Target: a degree of spin polarisation near the Fermi level of 23.2 %, within 3.0 %, among 15 crystals that contain ruthenium. Each candidate is calculated separately with LDA (VWN) in FLEUR MaX-R8.1. The crystal structures were relaxed beforehand with PBE. Known mean atomic mass of the candidates:

```
candidate           mean atomic mass (u)
Ba2NbRuO6 (P4/mmm)                    56
FeRuSb2O6 (C2/m)                      50
Sr2ZrRuO6 (C2/m)                      46
FeRu (Cmmm)                           78
GdNiRuSi2 (I-4m2)                     75
FeRu (CsCl type)                      78
CoRuSiGe (P4mm)                       65
TiCoRuW (P4mm)                        98
TiTaCoRu (P4mm)                       97
CoRu4 (P-3m1)                         93
ZrRuPb2O6 (C2/m)                      70
FeRuBi2O6 (R3)                        67
FeRuBi2O6 (C2/m)                      67
Sc2RuBiO6 (R3)                        50
CoPdPtRu (Pmmm)                      115
```

For crystals that contain ruthenium, earlier results indicate that the degree of spin polarisation near the Fermi level is mostly lower when the mean atomic mass is higher. This is used to select candidates.

Starting with TiTaCoRu gives 2.6 %.

The result is too low. FeRu (Cmmm), with a lower mean atomic mass of 78 u, follows and gives 3.4 %.

Since the result falls short of the target, the search turns to FeRuBi2O6 (R3), whose mean atomic mass is lower, at 67 u. Its result is 25.4 %.

With a deviation from 23.2 % inside the tolerance, this crystal is the one sought.